In this part we want to find the biaxial strain in the (001) plane at which the strain normal to the plane of HfTiO4 (Cmmm) reaches -0.951 %, within 0.100 %. To answer this we ran calculations with PBEsol in SIESTA. Only the settings -1.6, -0.8, +0.8 and +1.6 % were possible for the runs.

The run at +0.8 % comes out at -0.513 %.
Since a crystal that is stretched in a plane usually gets thinner across it and our value was too high, it made sense to try +1.6 % next. That run gave -1.000 %.
This meets the target of -0.951 % within the tolerance, which ends the search.
To hit -0.951 % exactly, interpolation between the runs suggests a setting of about +1.520 %.